Our question: among 11 crystals that contain zinc, which one has a formation energy of -0.684 eV/atom, to within 0.050 eV/atom? Each candidate is calculated separately with r2SCAN in VASP.

The table below lists the mean nearest-neighbour distance of each candidate, taken from earlier calculations.

\begin{tabular}{lr}
\hline
candidate & mean nearest-neighbour distance (Å) \\
\hline
MgZn2Se3 (P3m1) & 2.469 \\
ZnCu2GeS4 (P1) & 2.264 \\
Zn3CdTe2Se2 (Pm) & 2.534 \\
ZnHg3Te4 (P-43m) & 2.734 \\
MgZnSi2O6 (Cm) & 1.730 \\
ZnPb3Se2S2 (Cm) & 2.571 \\
MgZn5Cd2O8 (Pm) & 1.992 \\
LiZnN (half-Heusler) & 2.108 \\
Zn5CdO6 (P3m1) & 1.986 \\
Mg5Zn2Se7 (Immm) & 2.697 \\
K4ZnAsP (R3m) & 2.862 \\
\hline
\end{tabular}

Among crystals that contain zinc, earlier results show that the formation energy is mostly higher when the mean nearest-neighbour distance is larger. This guides our choice of candidate. First up is Zn5CdO6, for which we obtain -1.554 eV/atom. Too low. The next candidate should have a larger mean nearest-neighbour distance, so we take MgZn2Se3, at 2.469 Å, and get -1.041 eV/atom. If the mean nearest-neighbour distance and the result were linked by a straight line, the target would sit at about 2.805 Å. We choose K4ZnAsP, whose mean nearest-neighbour distance of 2.862 Å is closest, and get -0.555 eV/atom. From a linear estimate through the last two points, the target lay near a mean nearest-neighbour distance of 2.758 Å. The nearest candidate left was ZnHg3Te4, with 2.734 Å. Its result was -0.280 eV/atom. Against our expectation, ZnHg3Te4 gives a result further from the target. Clearly more than the mean nearest-neighbour distance matters here, and we carry on. To bring the value down toward the target, we try Zn3CdTe2Se2, with a smaller mean nearest-neighbour distance of 2.534 Å. The result is -0.664 eV/atom. This lies within the tolerance, so the search ends with this crystal.